The strain along [100] under uniaxial stress at which the density of ZrTa3C4 (C2/m) comes to 12.44 g/cm³, within 0.01 g/cm³, is sought. Calculations were performed with PBEsol in VASP. No settings other than -1.6, -0.8, 0, +0.8 and +1.6 % were considered in the calculations.

At 0 %, the first run yields 12.48 g/cm³. The next run used +0.8 %, which gave 12.44 g/cm³. This setting was chosen on the side indicated by physics, since stretching a crystal usually lowers its density and the preceding value was too high. The target 12.44 g/cm³ is thereby reached within the tolerance, and no further runs were made.